The share of Ba replaced by Sr at which BaClF (P4/nmm) reaches a given mean nearest-neighbour distance

To find the share of Ba replaced by Sr at which BaClF (P4/nmm) has a mean nearest-neighbour distance of 2.79 Å (within 0.01 Å), calculations were run with PBE using VASP. The settings covered by the runs are 0, 25, 50, 75 and 100 %. No other settings can be checked with this data.

A first run is made at 0 %. It gives 2.86 Å.

The search started at one end of the available settings. That first value is too high, so the remaining candidates all lie on one side, and 25 % comes next. Its result is 2.79 Å. This is within the tolerance, and the search ends after two runs.